The aim is to find, among 13 crystals that contain indium, a crystal whose mean nearest-neighbour distance is 2.5143 Å within 0.0400 Å. We calculate one candidate after another, using PBE+D3(BJ) in VASP 6.6.1. Each candidate comes with a known mean atomic mass, as listed below.

```
candidate   structure  mean atomic mass (u)
Ga2InSbAs2       P3m1                  87.6
InB5Sb3N3          C2                  48.0
GaInTeSe        P-6m2                  97.8
In2SbP           P4mm                  95.6
Al3In3P2N4       P3m1                  45.3
GaInSbAs         P3m1                  95.3
InB3PN3          Pmm2                  27.5
In2B4As3P3       Amm2                  49.2
InAgSeO          Pmm2                  79.4
AlInTe3            Cm                 104.9
Ga2InSe2S          Cm                  74.0
InAuBr2          P3m1                 117.9
InBPN             R3m                  42.7
```

Previous results for crystals that contain indium point to a simple trend, in which those with a higher mean atomic mass mostly also have a larger mean nearest-neighbour distance. The choice of candidates follows this trend.

For the first candidate, InAgSeO, the calculation gives 2.2824 Å. Too low, so we move to a higher mean atomic mass and try GaInSbAs (95.3 u). Its result is 2.6107 Å. Going by a linear estimate through the last two results, the target lies at a mean atomic mass near 90.6 u. Among the remaining crystals, Ga2InSbAs2 is closest with 87.6 u, and it gives 2.5399 Å. Its value matches the target of 2.5143 Å within the tolerance, so this is the crystal the search was meant to find.